Search over pressure for a chosen isotopically pure lattice thermal conductivity at 300 K of NaF (rock salt)

For NaF (rock salt), the pressure giving an isotopically pure lattice thermal conductivity at 300 K of 26.51 W/(m K), to within 0.50 W/(m K), was sought through a series of calculations with PBEsol in VASP 6.6.1. Only the settings 0, 1.5, 3 and 4.5 GPa were open to calculation.

At 0 GPa, the starting point, the result was 15.52 W/(m K).

The first run, at an extreme setting, had fallen short of the target. With only one direction open, 1.5 GPa came next. Its result was 19.12 W/(m K).

A linear estimate from the last two runs gave about 4.6 GPa, and the calculation was therefore made at 4.5 GPa, the nearest setting, yielding 26.37 W/(m K).

With this value inside the tolerance, the search was complete after three runs.